# Search over share of Pd replaced by Cu for a target lattice parameter a in Pd (fcc)

Task: find the share of Pd replaced by Cu at which the lattice parameter a of Pd (fcc) reaches 3.6494 Å, within 0.0200 Å. Calculations use PBEsol in VASP. The search is confined to 0, 25, 75 and 100 %, since runs are possible at these settings only.

The initial calculation is made at 100 % and returns 3.5673 Å. With 25 %, the next run gives 3.8087 Å. This follows from the first run, which used the outermost setting and returned a value that was too low, so only one side of the range was left to search. A straight line through the last two runs reaches the target at about 74 %. The nearest available setting, 75 %, gives 3.6561 Å. This agrees with the target within tolerance, which ends the search.

The runs described above are listed below in the order in which they were carried out.

| share replaced (%) | a (Å) |
|---|---|
| 100 | 3.5673 |
| 25 | 3.8087 |
| 75 | 3.6561 |